# Finding the biaxial strain in the (100) plane at which Ti2VC3 (Immm) reaches a chosen strain normal to the plane

This part asks at which biaxial strain in the (100) plane the strain normal to the plane of Ti2VC3 (Immm) comes to 0.45 %, with a tolerance of 0.08 %. To answer this, calculations were run with GFN1-xTB in tblite 0.8.0. No settings other than -1, -0.5, +0.5 and +1 % can be used in the calculations.

At -1 %, the first calculation gives 0.83 %. The current result is too high. From physics it is known that a crystal that is stretched in a plane usually gets thinner across it. Following this, the next run used -0.5 % and gave 0.41 %.

This is within the tolerance of the target, so the search ends here. Interpolation between the runs gives about -0.548 % as the setting for exactly 0.45 %.